Here the goal is a mean nearest-neighbour distance of 2.018 Å for Ti3Bi4O12 (I4/mmm), to within 0.001 Å, by adjusting the pressure. I did the calculations with PBEsol in VASP. The only settings I can do runs at are 0, 2.5, 5 and 7.5 GPa.

I started at 7.5 GPa and got 2.012 Å. At this point the value is too low. Since pressure usually brings the atoms closer together, I moved to 5 GPa, which gave 2.018 Å. This is close enough to 2.018 Å, so no further runs were needed.